# Finding a crystal with a set band gap among crystals of three elements

Question: which of 13 crystals of three elements reaches a band gap of 1.73 eV, within 0.20 eV? I compute candidates one by one using AM05 in ABINIT 10.8.3. The geometries come from an earlier relaxation with PBEsol. For guidance, here is the mean atomic mass of each candidate, known beforehand.

| candidate | structure | mean atomic mass (u) |
|---|---|---|
| MgSiS3 | Cc | 29.71 |
| NaInO | P4/mmm | 51.27 |
| YAlO3 | Imma | 32.78 |
| Si2SnO6 | C2 | 30.10 |
| NaTaN2 | R-3m | 57.99 |
| LiAlO2 | R-3m | 16.48 |
| GaInN2 | R3m | 53.14 |
| InAuO | P4/mmm | 109.26 |
| GaInAs2 | R3m | 83.60 |
| Mg4Se3S | Pm-3m | 45.77 |
| HfGeO4 | Cmmm | 52.52 |
| Si3CO8 | C2/m | 18.69 |
| AgNbO3 | C2/m | 49.75 |

I rely on a trend from earlier results for crystals of three elements: those whose mean atomic mass is higher mostly have a band gap that is smaller.

Starting with Si3CO8, I obtain 3.09 eV. Too high. I pick YAlO3, with a higher mean atomic mass of 32.78 u, and get 4.39 eV. Against the rule of thumb, YAlO3 moved the value away from the target. The mean atomic mass does not decide everything. To bring the value down, we pick NaTaN2, whose mean atomic mass of 57.99 u is higher. This yields 1.25 eV. A straight line through the last two results puts the target at a mean atomic mass of about 54.14 u. Of those left, GaInN2 comes nearest (53.14 u), and it gives 0.26 eV. Contrary to the rule of thumb, the result for GaInN2 drifted away from the target. The mean atomic mass is not the only factor. Since the value falls short, I move to a lower mean atomic mass and choose Mg4Se3S (45.77 u). The result is 1.92 eV. This is the crystal I was looking for, so the search ends here.